Calculations with PBEsol in Quantum ESPRESSO 7.5 are used to find the biaxial strain in the (0001) plane at which the minimum direct gap of MgZnSeS (P3m1) is 1.409 eV, within 0.007 eV. The calculations were performed on structures relaxed beforehand with PBE. Only the settings -1.5, 0, +1.5 and +3 % are accessible to the calculations.

At 0 %, the first calculation yields 1.534 eV.
The value exceeds the target. Since one run does not indicate the direction of change, a second calculation is made at +3 %. It gives 1.406 eV.
The target, 1.409 eV, is thus reached within the tolerance after two runs.
Interpolation between the runs places the setting for exactly 1.409 eV at about +2.93 %.